Among 12 crystals that contain silicon, I searched for the one whose density is 5.484 g/cm³, with a tolerance of 0.200 g/cm³. I calculated the density for each candidate in turn using PBEsol+D3 in GPAW.

The table below lists the mean atomic mass of each candidate, which was already known.

```
candidate  structure  mean atomic mass (u)
RuSi       CsCl type                  64.6
TiSi            Cmmm                  38.0
TaSi2         P6_422                  79.0
FeSi2         P4/mmm                  37.3
WSi2          I4/mmm                  80.0
MgSi          P4/mmm                  26.2
Ti3Si          Fm-3m                  42.9
SiTe2      CdI2 type                  94.4
Zr2AlSi         Amm2                  59.4
SiC         wurtzite                  20.0
SiO2          rutile                  20.0
NiSi2       fluorite                  38.3
```

For crystals that contain silicon, earlier results suggest that the density is mostly higher when the mean atomic mass is higher. I used this rule to pick candidates.

The first candidate I calculated was FeSi2, and its density came out as 5.120 g/cm³.

To bring the result up, I went to Ti3Si, which has a higher mean atomic mass (42.9 u). Its result was 4.926 g/cm³.

For Ti3Si, the value went in the wrong direction, which shows that the mean atomic mass alone does not decide the result. I kept on with the search. Since the result was below the target, I moved to a higher mean atomic mass and tried Zr2AlSi (59.4 u), which gave 5.518 g/cm³.

I took this crystal as the answer, having made three runs.